Search among crystals that contain carbon for a given maximum zone-centre phonon frequency without LO shift

Among 11 crystals that contain carbon, one with a maximum zone-centre phonon frequency without LO shift of 963 cm⁻¹ within 20 cm⁻¹ is sought. MACE-MPA-0 calculations in MACE, one candidate at a time.

Candidates and their known mean atomic mass:

| candidate | structure | mean atomic mass (u) |
|---|---|---|
| Ga2CO | P-6m2 | 41.86 |
| Ge5Pb2C | P3m1 | 98.70 |
| LiNi3C | Pm-3m | 39.01 |
| Ti3W3C2N4 | P3m1 | 64.60 |
| HfCrCN | P4/mmm | 64.13 |
| HfFe2C | Heusler | 75.55 |
| Ga4C3 | R-3m | 44.99 |
| Ba3Zr3In2C2 | P-4m2 | 93.93 |
| ZrSi5SnC5 | P3m1 | 34.20 |
| Zr3Ta2CrC6 | P3m1 | 63.30 |
| Ge2CO6 | C2 | 28.14 |

For crystals that contain carbon, earlier results link a higher mean atomic mass mostly to a lower maximum zone-centre phonon frequency without LO shift. The choice of candidates follows this.

Starting with LiNi3C: maximum zone-centre phonon frequency without LO shift 590 cm⁻¹. Since the result falls short, the next pick has a lower mean atomic mass: Ge2CO6 at 28.14 u, yielding 954 cm⁻¹. Close enough to 963 cm⁻¹, so this is the crystal sought.